This workflow searches 14 crystals that contain selenium for one whose density equals 3.8 g/cm³ to within 0.2 g/cm³, calculating candidates one after another with PBE in the unnamed plane-wave code.

Each candidate's mean atomic mass is already known and serves as a guide. The values are listed below.

```
candidate          mean atomic mass (u)
Ca2PbSe3 (P6/mmm)                    87
SnPb5Se6 (P-3m1)                    136
Hf3SnSe8 (P2/m)                     107
Ga2SnSe4 (P4/mmm)                    82
Pt2Se (P4/nmm)                      156
Be3TeSe2 (I-4m2)                     52
PbSe (CsCl type)                    143
Ge2SnSe3 (I4/mmm)                    83
Ti3Se (C2/m)                         56
GeSn2Se3 (Immm)                      91
Sb2Se3 (P-3m1)                       96
HfSn2Se6 (R-3)                       99
LaSe (CsCl type)                    109
MoSe (rock salt)                     87
```

In earlier results for crystals that contain selenium, crystals whose mean atomic mass is higher mostly have a density that is higher, which serves as a guide for the selection.

For Ga2SnSe4, the first crystal calculated, the density is 4.7 g/cm³. With the last result too high, Ti3Se is chosen next for its lower mean atomic mass of 56 u. Its calculation gives 3.7 g/cm³. Since the result lies within the tolerance around the target of 3.8 g/cm³, this crystal is the one sought, and the search is complete.